Which of the crystals of four elements meets a set mean nearest-neighbour distance

Target: a mean nearest-neighbour distance of 1.986 Å, within 0.020 Å, from a pool of 9 crystals of four elements. Each run covers one candidate, using PET-OMAD-S in UPET 0.3.1.

Each candidate's mean atomic mass is known beforehand and given below.

| candidate | structure | mean atomic mass (u) |
|---|---|---|
| K3NaH4S4 | P1 | 22.7 |
| AlGa2As2N | P3m1 | 55.0 |
| HfTi3Si2Ge2 | Pm | 65.4 |
| Co4Cu3PtO8 | R-3m | 46.8 |
| InGaZnO4 | R3m | 44.8 |
| Al3GaAs2P2 | P-1 | 45.3 |
| Al2Ga3As4P | Cm | 59.4 |
| TiNbAl4Cu2 | P-4m2 | 47.0 |
| AlGaIn2As4 | Pm | 78.3 |

The choice is guided by earlier results for crystals of four elements: where the mean atomic mass is higher, the mean nearest-neighbour distance is mostly larger as well.

A first run on Al2Ga3As4P yields 2.417 Å. Above target, so we choose a lower mean atomic mass. InGaZnO4 (44.8 u) gives 1.985 Å. The search is therefore over: this crystal meets 1.986 Å.